NbVGa6 (C2/m): choosing the shear strain between [100] and [010] to obtain a given mean nearest-neighbour distance

At what shear strain between [100] and [010] does the mean nearest-neighbour distance of NbVGa6 (C2/m) come to 2.6046 Å, within a tolerance of 0.0020 Å? This is settled by calculations at the MACE-MPA-0 level in MACE. Calculations are, however, available only at 0, +2.25, +4.5 and +6.75 %, so the answer must be drawn from these settings alone.

The calculation at 0 % returns 2.6414 Å.
+2.25 % is taken next, because the first run, made at the outermost setting, returned a value that was too high and so left only one direction open. The value at +2.25 % is 2.6310 Å.
Taking the last two results to lie on a straight line gives an estimate of about +8.0 %, and the run is made at the nearest available setting, +6.75 %. It gives 2.6056 Å.
As this is within the tolerance of the target, the search is complete, having required three runs in all.